To find out which biaxial strain in the (001) plane gives TiNiSi (Pnma) a density of states near the Fermi level of 0.60 states/eV per atom, within 0.01 states/eV per atom, we carry out a series of AM05 calculations in SIESTA 5.4.2. Calculations are available only at the following settings: -1.5, 0, +1.5 and +3 %.

The search opens with a run at 0 %, which gives 0.53 states/eV per atom.

The value is below the target, but a single run does not show the direction, so we try +3 % next and obtain 0.60 states/eV per atom.

The result lies within the tolerance of the target value, so no further runs are needed.